For Ti3SeS2 (P-6m2), the aim is a transverse strain of −0.28 % within 0.03 %, reached by varying the strain along [0001] under uniaxial stress. The runs use PET-OMat-S in UPET 0.3.1. Calculations are available only at the settings -1, -0.5, +0.5 and +1 %.

Starting at +0.5 %, the calculation returns −0.15 %. It is known that a crystal that is stretched in one direction usually shrinks across it. As the result so far is too high, the search moves to +1 %, where the value is −0.29 %.

This is within the tolerance, and the search ends after two runs. Between the calculated points, the exact target of −0.28 % corresponds to roughly +0.964 %.